Among 11 crystals of space group P3m1 that contain carbon, we want one whose formation energy is 0.436 eV/atom, within 0.020 eV/atom. The formation energy is calculated for each candidate in turn, with rVV10 in the unnamed code.

The mean atomic mass of each candidate is already known and is listed below.

| candidate | mean atomic mass (u) |
|---|---|
| Nb2Si3Sn2C3 | 54.35 |
| GeSnPb3C3 | 106.12 |
| SiSn3C2 | 68.04 |
| TaSi2C3 | 45.53 |
| Si3Ge2Sn2C3 | 50.30 |
| GeSn4C3 | 72.94 |
| GeSn6C5 | 70.41 |
| Si4Ge2SnC3 | 41.23 |
| HfSi2C3 | 45.12 |
| Mo3GeSnC3 | 64.40 |
| TaC | 96.48 |

Earlier results for crystals of space group P3m1 that contain carbon show that a higher mean atomic mass mostly goes with a higher formation energy. We use that to guide the choice.

For the first candidate, Nb2Si3Sn2C3, the formation energy is 0.381 eV/atom. We fell short, so the next pick has a higher mean atomic mass. That is Mo3GeSnC3, with 64.40 u, giving 0.346 eV/atom. Mo3GeSnC3 moved us further from the target, contrary to the rule of thumb. So mean atomic mass alone does not decide it, and we continue. We fell short, so the next pick has a higher mean atomic mass. That is GeSn4C3, with 72.94 u, giving 0.751 eV/atom. From the last two runs, a linear estimate suggests a mean atomic mass near 66.30 u. SiSn3C2 is closest among the rest at 68.04 u, and it comes out at 0.435 eV/atom. The search is done, since this crystal is the match. Total: four runs.